The task is to find a crystal with a formation energy of -2.2168 eV/atom, within 0.1000 eV/atom, among 9 crystals that contain vanadium. Each candidate is calculated separately with PBEsol in VASP.

The following table gives the mean nearest-neighbour distance of the candidates. The values come from earlier calculations.

```
candidate  structure  mean nearest-neighbour distance (Å)
VMnSb2Br2         Pm                               2.5133
VPt2            Immm                               2.6734
ZrVSnC          P3m1                               2.1683
VMoN2           R-3m                               2.0687
EuVSO2        P4/mmm                               2.1633
Sr2VGaO6      P4/mmm                               2.0344
TiNbV2O8        Cmmm                               1.9433
V2MnO4        spinel                               1.9907
VGe2Pb        P4/mmm                               2.5958
```

In earlier results for crystals that contain vanadium, the mean nearest-neighbour distance and the formation energy mostly rise together, so a larger mean nearest-neighbour distance points to a higher formation energy. This rule informs the choice.

The first candidate is Sr2VGaO6. Its formation energy comes out as -2.6292 eV/atom. The value lies below the target. A larger mean nearest-neighbour distance is called for, and EuVSO2, at 2.1633 Å, gives -2.2290 eV/atom. The tolerance is satisfied. The search ends with this crystal.